### Searching crystals that contain oxygen for a chosen Young's modulus

In this example, the question is which of 10 crystals that contain oxygen has a Young's modulus of 151 GPa, within 8 GPa. We calculate the Young's modulus for one candidate at a time, using PBE in the unnamed plane-wave code. The table below collects the formation energy for all candidates, known from earlier calculations.

| candidate | formation energy (eV/atom) |
|---|---|
| CuAg3SO (R3m) | -0.15 |
| Hf2SiGeO8 (I-4) | -2.79 |
| YGaIn2O6 (R3) | -2.06 |
| ScAlAg2O4 (P-3m1) | -2.05 |
| Sr2HfRuO6 (C2/m) | -2.55 |
| HfTiAlCuO6 (R3) | -2.59 |
| InCu3O2 (Pmma) | -0.39 |
| Sr2ZrHfO6 (P4/mmm) | -3.27 |
| ScTaO4 (C2/c) | -3.12 |
| BaSrZrTiO6 (F-43m) | -3.19 |

For crystals that contain oxygen, earlier results show a common pattern: when the formation energy is higher, the Young's modulus is mostly lower. Let's use that to pick candidates.

First on the list is InCu3O2, which gives a Young's modulus of 27 GPa. That falls short, so the next candidate is YGaIn2O6, with a lower formation energy of -2.06 eV/atom. Its result is 153 GPa. This crystal matches the target, which ends the search after two runs.